The question here is at which biaxial strain in the (100) plane the volume per atom of TiO2 (P4_2/mnm) reaches 10.401 Å³, within 0.020 Å³. Calculations with optB86b-vdW in VASP 6.6.1 are used to answer it. Within this work, runs are possible at -3, -1.5, 0, +1.5 and +3 % and at no other settings.

Starting at 0 %, the calculation gives 10.516 Å³.

It is known that stretching a crystal usually gives it more volume. With the present value too high, the next run therefore uses −1.5 %, which yields 10.398 Å³.

Here the tolerance is met, and the search stops after two runs in total.

Exactly 10.401 Å³ would follow, by interpolation between the runs, at about −1.46 %.